Here the goal is an effective electron mass of 0.43 mₑ, to within 0.01 mₑ, among 9 crystals of space group R3m. I did the calculations one by one with optB86b-vdW in VASP 6.6.1. From earlier calculations I already had the band gap of each candidate:

| candidate | band gap (eV) |
|---|---|
| Al2TeSe | 0.9 |
| Ga2TeSe | 0.4 |
| Mg2Hg3SeS4 | 0.3 |
| MgScGaO4 | 3.2 |
| GeSnP2 | 0.4 |
| GaBSbAs | 0.7 |
| ZnSnS2 | 0.9 |
| ZnSnSe2 | 0.6 |
| MoTeSe | 0.7 |

In earlier results for crystals of space group R3m, the ones with a larger band gap mostly had a larger effective electron mass, which is what I used here.

The first candidate is GeSnP2, and its effective electron mass comes out as 0.33 mₑ.

That is too low. The next candidate has a larger band gap. It is ZnSnS2, at 0.9 eV, and it gives 0.43 mₑ.

This crystal is the one I was searching for.